The question is which of 9 crystals that contain niobium has a transverse speed of sound of 4.784 km/s, within 0.080 km/s. I answer it by calculating the candidates one after another with PBEsol in VASP.

Before choosing, I collected the volume per atom of each candidate from earlier calculations, as shown in the following table.

| candidate | volume per atom (Å³) |
|---|---|
| Nb6AlIr (Pm-3) | 16.77 |
| NbMnO4 (I-4m2) | 11.90 |
| TaNbC2 (R-3m) | 10.99 |
| NbAl2Ir (P4/mmm) | 15.04 |
| Nb4Co4SnPb3 (P-43m) | 17.60 |
| TaNbVC3 (I4mm) | 10.38 |
| K2NbSbO6 (Fm-3m) | 12.60 |
| NbMoN (P3m1) | 12.77 |
| TaNb3P4 (C2) | 15.52 |

Earlier results for crystals that contain niobium show that those with a larger volume per atom mostly have a lower transverse speed of sound, and I used this to guide my choice.

1. First I calculated NbAl2Ir, and the transverse speed of sound is 2.843 km/s.
2. The value is too low. So the next pick is TaNbVC3, whose volume per atom is smaller, at 10.38 Å³. It gives 4.740 km/s.

I therefore ended the search here, since this is the crystal I set out to find.